Which of 17 crystals of space group Fm-3m has a mean nearest-neighbour distance of 2.77 Å, within 0.05 Å? The mean nearest-neighbour distance is calculated with PET-OMAD-S in UPET 0.3.1, one candidate at a time. As a guide, the following table gives the mean atomic mass of each crystal, already known.

| candidate | mean atomic mass (u) |
|---|---|
| Zn3Au | 98 |
| Tl2SiF6 | 61 |
| SrYPb6 | 177 |
| Cs2CdPbBr6 | 106 |
| VMo3 | 85 |
| YB12 | 17 |
| TaV3 | 83 |
| InAu3 | 176 |
| HfTiGe2O6 | 47 |
| In3Sb | 117 |
| K2GaAgCl6 | 47 |
| LiPt7 | 172 |
| NaTl2RhF6 | 65 |
| KTlF3 | 60 |
| Na2LiAlF6 | 19 |
| Ba2ZrTiO6 | 51 |
| Ba2ZnMoO6 | 53 |

In crystals of space group Fm-3m, as earlier calculations show, a higher mean atomic mass mostly coincides with a larger mean nearest-neighbour distance. The search takes this tendency as its guide.

Beginning with Tl2SiF6, the mean nearest-neighbour distance is found to be 2.00 Å. Since the value is too low, the next candidate should have a higher mean atomic mass. LiPt7, with 172 u, gives 2.74 Å. This crystal is therefore the one sought, and the search ends here.